**The strain normal to the plane of SiC (P6_3mc) as a function of the biaxial strain in the (10-10) plane**

For SiC (P6_3mc), the strain normal to the plane depends on the biaxial strain in the (10-10) plane. The aim is a strain normal to the plane of 0.129 %, within 0.030 %. We calculate it with Tersoff in LAMMPS. Only the settings -1, -0.5, +0.5 and +1 % can be computed. Values between them are not available.

At -1 %, the starting point, the value is 0.293 %. So far the result is too high. It is known that a crystal that is stretched in a plane usually gets thinner across it. The search therefore moves to +0.5 %. The value there is -0.141 %. Drawing a straight line through the last two points, we expect the target near -0.43 %. The run at -0.5 %, the nearest setting, gives 0.145 %. That value falls within the tolerance, and the search stops here.